# Finding the biaxial strain in the (11-20) plane that gives Zr3O (R-3c) a chosen volume per atom

We want to find the biaxial strain in the (11-20) plane at which Zr3O (R-3c) has a volume per atom of 18.456 Å³, give or take 0.020 Å³. To get there we run r2SCAN calculations in the unnamed code. The settings we can run are 0, +1, +2 and +3 %, and those are the only ones available to us.

At 0 %, our first calculation comes out at 17.991 Å³. Here the physics tells us where to go: stretching a crystal usually gives it more volume. Our value is too low, so we step to +1 % and get 18.177 Å³.

The direction was right, the step was too small. So we continue to +2 % and get 18.337 Å³. The linear estimate from the last two runs is about +2.7 %. We take +3 %, the nearest setting we have, which gives 18.444 Å³. That falls within the tolerance, so we are done.